Question: at which biaxial strain in the (001) plane does the Drude plasma energy of MoSi2 (I4/mmm) reach 2.275 eV, within 0.030 eV? Answered by calculations with PBEsol in GPAW 26.7.0. Available settings for the runs: -2.4, -1.2, 0, +1.2 and +2.4 %. No other values can be run.

The first calculation, at 0 %, yields 2.413 eV. The value is above the target, and the direction is not yet known. Second run at -2.4 % gives 2.725 eV. A linear estimate gives about +1.1 %. Run at +1.2 %, nearest possible: 2.286 eV. That meets the target 2.275 eV within tolerance. Search stopped after three runs.